# Locating a crystal of a given effective hole mass among crystals that contain lead

The study searches 12 crystals that contain lead for one with an effective hole mass of 1.04 mₑ, within 0.06 mₑ. We compute the effective hole mass for one candidate after another, using PBEsol in GPAW. From earlier calculations, the minimum direct gap of each candidate is known:

```
candidate,structure,minimum direct gap (eV)
Tl2SnPbF6,P4/mmm,0.658
BaPbCl6,R-3m,0.413
Cs2SnPbBr3Cl3,Pmmm,0.801
HfSnPb2O6,P4/m,2.261
Si7PbC8,F-43m,1.501
GePbB2O6,R-3,4.218
BaZr2PbO6,I4mm,3.315
ZrSnPb2O6,R3m,2.920
SrPbF4,R-3m,4.850
CsPbCl3,cubic perovskite,1.739
MgPb2SeS2,I4/mmm,1.006
CsPbBr3,Pnma,2.825
```

The choice follows a trend in earlier results for crystals that contain lead: a larger minimum direct gap usually comes with a larger effective hole mass. Our first calculation, on ZrSnPb2O6, returns 0.86 mₑ. Since the value lies below the target, we choose a larger minimum direct gap and calculate BaZr2PbO6 (3.315 eV), which gives 1.05 mₑ. The search therefore ends with this crystal after two runs.